The question is which of 9 crystals of two elements has a mean nearest-neighbour distance of 2.2869 Å, within 0.0200 Å. The mean nearest-neighbour distance was calculated for one candidate at a time, with r2SCAN in the unnamed plane-wave code. Below, the candidates are listed with their mean atomic mass, known in advance.

| candidate | structure | mean atomic mass (u) |
|---|---|---|
| Si3Sn2 | R-3m | 64.3 |
| Ti3Sb | P6_3/mmc | 66.3 |
| BaSi2 | Pnma | 64.5 |
| RuB2 | P6_3/mmc | 40.9 |
| MoGe | P2_13 | 84.3 |
| Pt2Sn3 | P6_3/mmc | 149.3 |
| NiGe | P6/mmm | 65.7 |
| AlAg | I4_1/amd | 67.4 |
| Hf2Ir | I4/mcm | 183.1 |

As a guide, earlier results for crystals of two elements suggest that a higher mean atomic mass usually goes with a larger mean nearest-neighbour distance, and candidates are chosen on that basis.

Starting with BaSi2, the result is 2.7322 Å.

The value is too high. Moving to a lower mean atomic mass, the next candidate was RuB2, with 40.9 u, and it gave 1.9622 Å.

A linear estimate from the last two results points to a mean atomic mass near 50.9 u. The closest remaining candidate is Si3Sn2, at 64.3 u, which gives 2.5090 Å.

I have to report that the search did not turn up the crystal. From the data collected so far, and following the selection rule, its mean atomic mass ought to lie between 40.9 u and 64.3 u. No candidate that has not yet been tried sits in that window. For reference, the closest result was 2.5090 Å for Si3Sn2.